For Cu2HgGeS4 (I-42m), which strain along [100] under uniaxial stress gives a volume per atom of 19.410 Å³ within 0.007 Å³? Calculations with PBEsol in Quantum ESPRESSO 7.5 decide. Restriction: the setting is limited to -2, -1, 0, +1 and +2 %.

First result, at +1 %, is 19.486 Å³.

The value is too high. Given that stretching a crystal usually gives it more volume, the appropriate next setting is −1 %. The run with −1 % gives 19.413 Å³. This is within the tolerance, and the search ends.